The question is: what share of La replaced by Bi brings the density of La3GaBr3 (Pm-3m) to 6.86 g/cm³, to within 0.08 g/cm³? The calculations use r2SCAN in VASP. Only the following settings can be used in a run: 0, 33.3, 66.7 and 100 %.

The first run, at 66.7 %, gives 6.00 g/cm³. The result is too low, and one point does not give a direction. A second run at 0 % gives 5.22 g/cm³. The last step went the wrong way. The next run is on the other side, at 100 %. It gives 6.85 g/cm³. No further runs are needed, because this value is within the tolerance. In total, the search took three runs.